Question: which strain along [11-20] under uniaxial stress gives MoSeS (P-6m2) a minimum direct gap of 1.41 eV, to within 0.01 eV? Runs with GPAW at the HSE06@PBE level settle it. Structures were relaxed beforehand with rev-vdW-DF2. Runs are available only at 0, +1, +2 and +3 %.

The run at +2 % comes first and gives 1.32 eV.
This falls short of the target, but a single run cannot show the direction. At +3 %, the second run yields 1.27 eV.
A linear estimate from the last two runs puts the target at about +0.2 %, so we run the closest setting, 0 %, and get 1.41 eV.
The target, 1.41 eV, is met within tolerance, and the search ends.